### The strain along [001] under uniaxial stress at which IrO2 (rutile) attains a prescribed density

The strain along [001] under uniaxial stress is varied until the density of IrO2 (rutile) lies within 0.01 g/cm³ of 11.59 g/cm³. The density is obtained with MS-B86bl in VASP. Only the settings -3, -1.5, 0, +1.5 and +3 % are available for calculation.

Starting at 0 %, the result is 11.50 g/cm³. The last result was too low. The relevant physical fact is that stretching a crystal usually lowers its density. Accordingly, -3 % was chosen next. This run gave 11.59 g/cm³. This is within the tolerance. The search is complete.